Selection from sheets that contain tellurium for a given minimum direct gap

16 sheets that contain tellurium are candidates. Target minimum direct gap: 0.377 eV, within 0.030 eV. Each is calculated in turn with rev-vdW-DF2 in VASP.

Mean nearest-neighbour distance for each candidate, from earlier calculations:

\begin{tabular}{lrr}
\hline
candidate & form & mean nearest-neighbour distance (Å) \\
\hline
In6TeSe2S3 & 2 layers & 2.6059 \\
SnSb2Te4 & turned 180°, Te over Sb & 3.0764 \\
BiSb3Te2Se4 & 3 layers & 2.8773 \\
BiSb3Te3S3 & single layer & 2.8423 \\
Sb4Te2Se3S & single layer & 2.8717 \\
Ga2TeSe & turned 180°, Se over a hollow & 2.5226 \\
Bi2Sb2Te5S & 2 layers & 2.9937 \\
Sb4Te5Se & single layer & 3.0133 \\
AlInTeSe & 3 layers & 2.6678 \\
BiSb3Te6 & 2 layers & 3.0457 \\
Mo4Te2SeS5 & 2 layers & 2.4692 \\
Sn4Te2SeS & single layer & 2.7789 \\
W2Te3Se & 2 layers & 2.6429 \\
WTeSe & turned 180°, Te over W & 2.6154 \\
SnPbTe2 & 2 layers & 2.9788 \\
WMoTe2Se2 & 3 layers & 2.6044 \\
\hline
\end{tabular}

In earlier results for sheets that contain tellurium, the minimum direct gap is mostly smaller when the mean nearest-neighbour distance is larger. This is used to pick candidates.

1. Beginning with SnPbTe2, the result is 0.675 eV.
2. This is too high, so a crystal with a larger mean nearest-neighbour distance is taken next: SnSb2Te4, whose mean nearest-neighbour distance is 3.0764 Å. It gives 0.390 eV.

This crystal lies within tolerance of the target, and the search is complete.